### The shear strain between [001] and [100] at which LaYAl2O6 (Imm2) reaches a given band gap

At what shear strain between [001] and [100] does the band gap of LaYAl2O6 (Imm2) come to 4.00 eV, within 0.02 eV? This is answered by calculations with PBEsol, carried out in SIESTA. Calculations exist at 0, +1.8, +3.6 and +5.4 %. Settings in between were not run.

The first setting tried is 0 %, and the result is 4.05 eV. The search started at one end of the available settings. That first value is too high, so the remaining candidates all lie on one side, and +1.8 % comes next. Its result is 3.97 eV. The search ends without a match. Of the available settings, 0 % and +1.8 % are neighbours, and their results fall on either side of 4.00 eV. Neither lies within the tolerance. The nearer one is +1.8 %, at 3.97 eV. Interpolating linearly between them gives about +1.1 % for the target.